Which of 14 films that contain oxygen has an ionisation energy of 4.817 eV, to within 0.100 eV, is determined by calculating one candidate after another with RPBE in VASP 6.6.1. The structures used here were obtained from a previous relaxation with PBE. Values of band gap from earlier calculations are given below for all candidates.

| candidate | crystal structure | film | band gap (eV) |
|---|---|---|---|
| YIn3O6(0001) | – | 10 Å, Y at the surface | 1.802 |
| AlInO3(11-20) | R3c | 10.4 Å | 1.825 |
| LaCuSO(100) | P4/nmm | 8.0 Å | 1.700 |
| InCu3O2(0001) | R-3m | 9.8 Å | 0.189 |
| SiO2(110) | rutile | 12.0 Å | 3.825 |
| AlInCdO4(11-20) | R3m | 8.4 Å | 1.215 |
| KSeClO3(001) | – | 7 Å, Se at the surface | 1.135 |
| PbAs2O6(11-20) | P-31m | 5.0 Å | 3.300 |
| In2O3(0001) | – | 10 Å, In at the surface | 1.425 |
| BiAsO4(001) | I4_1/a | 11.9 Å | 2.454 |
| SiGeO4(001) | P2/c | 9.3 Å | 3.190 |
| KClO4(001) | – | 7 Å, O at the surface | 5.484 |
| HfO2(100) | P4_2/nmc | 9.0 Å | 3.070 |
| ZnO(110) | zinc blende | 8.2 Å | 1.286 |

Among films that contain oxygen, earlier results indicate that the ionisation energy is mostly higher where the band gap is larger. This trend was used in selecting candidates.

Starting with YIn3O6(0001), a value of 3.537 eV is obtained. This result is too low, so a crystal with a larger band gap is taken next: HfO2(100), with a band gap of 3.070 eV. It gives 4.878 eV. This is within the tolerance of the target, 4.817 eV, and this crystal is therefore identified as the one sought. The search ended after two runs.